The task is to find, among 14 crystals that contain platinum, one with a net spin moment per atom of 1.69 μB, to within 0.05 μB. Each candidate needs its own PBEsol calculation in SIESTA. All calculations use geometries relaxed beforehand with PBE.

The following table shows, for each candidate, the density of states near the Fermi level that earlier calculations report.

```
candidate           DOS within 0.2 eV of the Fermi level (states/eV per atom)
FeNiPt2 (P4/mmm)                                                          0.8
FeNi2Pt (P3m1)                                                            1.2
Fe2Ni3Pt2 (I4/mmm)                                                        1.3
FeCo3Ni3Pt (P4mm)                                                         1.1
CoNiPt2 (Pmmm)                                                            1.2
Fe2Ni3Pt3 (P-4m2)                                                         0.8
NiPt (P4/nmm)                                                             1.6
Fe2NiPt (Cmmm)                                                            0.6
CoCuAuPt (Pmm2)                                                           0.9
Fe2Pd3Pt2 (I4/mmm)                                                        1.3
Fe3Pd2Pt (P4/mmm)                                                         0.7
AlFeNiPt (F-43m)                                                          1.0
AlCoCuPt (P4mm)                                                           0.9
NiPt (P2)                                                                 1.6
```

The choice follows a trend from earlier results for crystals that contain platinum. Where the density of states near the Fermi level is higher, the net spin moment per atom is mostly smaller.

First you compute AlFeNiPt and get 0.85 μB.

The result lies below the target. You move to a lower density of states near the Fermi level and pick Fe2NiPt (0.6 states/eV per atom), which yields 1.65 μB.

That matches the target of 1.69 μB, and the search ends after two runs.